This entry records a search among 8 crystals with the rock-salt structure for a band gap of 2.9 eV, within 0.1 eV. I run revPBE in FLEUR MaX-R8.1 for one candidate at a time. The geometries come from an earlier relaxation with r2SCAN. Each candidate is listed with its mean atomic mass, known beforehand.

| candidate | mean atomic mass (u) |
|---|---|
| MgS | 28.2 |
| BaSe | 108.2 |
| PbS | 119.6 |
| PbTe | 167.4 |
| SrSe | 83.3 |
| PbSe | 143.1 |
| LiH | 4.0 |
| SnS | 75.4 |

The choice is guided by earlier results for crystals with the rock-salt structure, where a higher mean atomic mass has mostly come with a smaller band gap.

Starting with PbS, I obtain a band gap of 0.5 eV. The result is too low. Next is LiH, whose mean atomic mass is lower at 4.0 u, and it gives 3.1 eV. The last two results define a straight line that reaches the target at a mean atomic mass of about 12.9 u. Of the candidates not yet calculated, MgS (28.2 u) is closest, and its result is 2.9 eV. This is the crystal I was looking for.